Using SCAN in VASP 6.6.1, I went through 8 crystals of space group C2/m one at a time to find one with an effective electron mass of 0.486 mₑ, allowing 0.010 mₑ.

The table below lists the band gap of each candidate, taken from earlier calculations.

```
candidate,band gap (eV)
TaPb2BiO6,1.919
Ba2TaBiO6,2.761
Sr2SO5,3.411
WMoO6,0.602
Ca2TaBiO6,2.597
ZnSnO3,1.942
Sn2SO5,2.760
Sr2TaBiO6,2.620
```

For crystals of space group C2/m, a larger band gap had mostly gone with a larger effective electron mass in earlier results. I chose candidates with that in mind. The search began with Sn2SO5, for which I got 0.629 mₑ. Since the value was too high, I went for TaPb2BiO6, with a smaller band gap of 1.919 eV. It came out at 0.452 mₑ. A linear estimate from the previous two results put the target at a band gap near 2.081 eV. Next was ZnSnO3, whose band gap of 1.942 eV was the closest left, and it came out at 0.241 mₑ. The step to ZnSnO3 led away from the target, against expectation, so the band gap did not tell the whole story. The search continued. Since the value was too low, I went for Sr2TaBiO6, with a larger band gap of 2.620 eV. It came out at 0.476 mₑ. Since that was close enough to 0.486 mₑ, this crystal was the one sought.